Selecting among crystals of space group C2/m a crystal with a chosen mean nearest-neighbour distance

The task is to find, among 10 crystals of space group C2/m, a crystal whose mean nearest-neighbour distance is 2.431 Å, allowing a deviation of 0.030 Å. We calculate the candidates one after another with PBEsol in VASP. Before we begin, we collect the known values of mean atomic mass for all candidates in a table.

\begin{tabular}{lr}
\hline
candidate & mean atomic mass (u) \\
\hline
ScGaN2 & 36 \\
Co7Rh & 64 \\
Mn2FeCo5 & 58 \\
InCu3Rh2O6 & 51 \\
Ni3S4 & 43 \\
FeCo6Pt7 & 127 \\
YGaO3 & 41 \\
Tl2BiSbTe4 & 156 \\
BaSnP2O8 & 37 \\
CoMo2S4 & 54 \\
\hline
\end{tabular}

Within crystals of space group C2/m, earlier results show that the mean nearest-neighbour distance is mostly larger when the mean atomic mass is higher. This observation guides the choice that follows.

The first candidate is ScGaN2, with a calculated mean nearest-neighbour distance of 2.133 Å. Since the value is too low, the next candidate should have a higher mean atomic mass. We take Co7Rh (64 u) and find 2.446 Å. This crystal therefore meets the target of 2.431 Å, and the search is complete. It took two runs.